A crystal of required density, sought among crystals of space group R-3m that contain nitrogen

Which of 12 crystals of space group R-3m that contain nitrogen has a density of 6.7 g/cm³, within 0.1 g/cm³? The density is calculated for one candidate at a time with MACE-MPA-0 in MACE.

The mean atomic mass of each candidate is already known and is listed below.

```
candidate  mean atomic mass (u)
Li2Pd3SN8                 34.09
Y2Al3N5                   32.88
MgCN2                     16.08
Zr2Nb3N5                  53.12
TiSi5N8                   21.45
YScIn2N4                  52.44
Sc4VN5                    30.08
Ti3V2CN4                  31.35
Ge5SnN8                   42.42
ZrTiN2                    41.78
Hf5C2N3                   95.85
NbV4N5                    36.67
```

Earlier results for crystals of space group R-3m that contain nitrogen show that those with a higher mean atomic mass mostly have a higher density. This guides the choice of candidate.

For Y2Al3N5, the first candidate, the density comes out at 5.0 g/cm³.

The result falls short of the target. The next candidate is therefore Ge5SnN8, whose mean atomic mass is higher at 42.42 u, and it yields 6.5 g/cm³.

The value lies below the target, so Zr2Nb3N5, whose mean atomic mass of 53.12 u is higher, is calculated next, giving 7.7 g/cm³.

The value lies above the target, so YScIn2N4, whose mean atomic mass of 52.44 u is lower, is calculated next, giving 6.7 g/cm³.

This crystal meets the target within the tolerance and is the one sought, found after four runs.